Search among 16 crystals of space group P-3m1 for a maximum zone-centre phonon frequency without LO shift of 132.8 cm⁻¹, within 20.0 cm⁻¹. Method: PBEsol in VASP 6.6.1, one candidate per run.

The bulk modulus of each candidate is known from earlier calculations:

\begin{tabular}{lr}
\hline
candidate & bulk modulus (GPa) \\
\hline
CsRbCl2 & 15 \\
CaMg2Bi2 & 38 \\
SrAl2C2 & 121 \\
Ge3Se2S & 68 \\
Hf2SN2 & 181 \\
Li6NCl3 & 39 \\
AlInCu2S4 & 74 \\
ScAl2GaO6 & 210 \\
YbYAl2O6 & 191 \\
YbMg2Sb2 & 45 \\
CaPb2P2 & 34 \\
Co2Cu & 199 \\
Sc2Ga3InN6 & 212 \\
Hf2TiC2N & 264 \\
Si3Ge & 88 \\
K2AgBr3 & 24 \\
\hline
\end{tabular}

The choice relies on earlier results for crystals of space group P-3m1: where the bulk modulus is higher, the maximum zone-centre phonon frequency without LO shift is mostly higher.

First candidate: CaPb2P2. Its maximum zone-centre phonon frequency without LO shift is 282.2 cm⁻¹. Above target. CsRbCl2, whose bulk modulus is lower at 15 GPa, gives 144.7 cm⁻¹. This crystal matches the target of 132.8 cm⁻¹. The search ends after two runs.